## Adjusting the volume per atom of SiGe3 (P2_1/m) by varying the biaxial strain in the (001) plane

The aim of this experiment is to find the biaxial strain in the (001) plane at which SiGe3 (P2_1/m) has a volume per atom of 21.863 Å³, with a tolerance of 0.070 Å³. The runs use PBEsol in GPAW. The possible settings for a run are limited to -2, -1, 0, +1 and +2 %, so the answer has to be found among these values.

Starting at 0 %, the result is 22.151 Å³.

So far the result is too high. It is known that stretching a crystal usually gives it more volume. The search therefore continues with -2 %, and the calculation returns 21.493 Å³.

A straight line through the last two runs reaches the target at about -0.9 %. The nearest available setting is -1 %, which gives 21.822 Å³.

The deviation from the target is now within the tolerance. The search therefore ends after three runs.